The target is an effective electron mass of 0.86 mₑ within 0.03 mₑ. Candidates are 16 crystals of space group I4/mcm that contain oxygen, calculated successively with PBE in VASP.

Each candidate's band gap, taken from earlier calculations, is listed in the table.

| candidate | band gap (eV) |
|---|---|
| CaZrO3 | 3.74 |
| LuGaO3 | 3.61 |
| GaInO3 | 0.41 |
| KBa4P3O | 1.28 |
| MgGeO3 | 2.20 |
| ScAlO3 | 2.77 |
| Ba4NaSb3O | 0.61 |
| LuYO3 | 2.60 |
| GaBiO3 | 1.33 |
| SrZrO3 | 3.64 |
| YGaO3 | 3.58 |
| SrTiO3 | 1.88 |
| PbZrO3 | 2.18 |
| LaAlO3 | 3.57 |
| LaScO3 | 3.32 |
| MgHfO3 | 2.06 |

For crystals of space group I4/mcm that contain oxygen, earlier results link a larger band gap mostly to a larger effective electron mass. This guides the selection.

GaBiO3 is tried first, with an effective electron mass of 0.26 mₑ. Too low. A larger band gap is needed, so LaAlO3 (band gap 3.57 eV) is calculated, giving 0.60 mₑ. The result falls short of the target. Next is SrZrO3, with a larger band gap of 3.64 eV, which yields 0.69 mₑ. The value is too low. CaZrO3, with a larger band gap (3.74 eV), gives 0.86 mₑ. This crystal is the one sought, and the search ends.